**Crystals that contain molybdenum screened for a target band gap**

Which of 11 crystals that contain molybdenum has a band gap of 3.6 eV, to within 0.1 eV? Candidates are calculated one after another with HSE06@PBE in GPAW. The calculations start from structures that had already been relaxed at the r2SCAN level.

For all candidates, the mean atomic mass is available in advance, as shown below.

| candidate | mean atomic mass (u) |
|---|---|
| HfGa2MoO8 (Cm) | 45 |
| CaMoO4 (I4_1/a) | 33 |
| WMoO6 (C2/m) | 47 |
| Zn3MoN4 (Pmn2_1) | 44 |
| W3MoO12 (Cm) | 52 |
| WMo2Sn6 (C222) | 121 |
| SrMoSe4 (I4_1/a) | 83 |
| W2MoO9 (P-3m1) | 51 |
| WMoO6 (P4/nmm) | 47 |
| W3MoO12 (I4mm) | 52 |
| W3MoO12 (Pmm2) | 52 |

The search is guided by earlier results for crystals that contain molybdenum: in these, a higher mean atomic mass is mostly accompanied by a smaller band gap.

1. The search begins with WMoO6 (C2/m), for which the calculated band gap is 1.9 eV.
2. This lies below the target. With its lower mean atomic mass of 33 u, CaMoO4 is calculated next and gives 5.3 eV.
3. A straight line through the last two results puts the target at a mean atomic mass of about 40 u. Among the remaining candidates, Zn3MoN4 comes nearest, with 44 u, and it gives 3.6 eV.

The result is within the tolerance, and the search ends with this crystal.